## Finding the pressure at which LuAuSn (P6_3mc) reaches a wanted mean nearest-neighbour distance

We look for the pressure at which LuAuSn (P6_3mc) has a mean nearest-neighbour distance of 2.8141 Å (to within 0.0020 Å), using MACE-MPA-0 in MACE. Runs can be performed at 0, 1.5, 3, 4.5 and 6 GPa, but not at any intermediate setting.

The first calculation, at 0 GPa, yields 2.8410 Å. So far the value is too high. We know that pressure usually brings the atoms closer together, so the search continues with 1.5 GPa and obtains 2.8270 Å. Fitting a straight line to the last two runs gives about 2.9 GPa. Running at 3 GPa, the nearest setting, yields 2.8148 Å. This lies within the tolerance, which completes the search.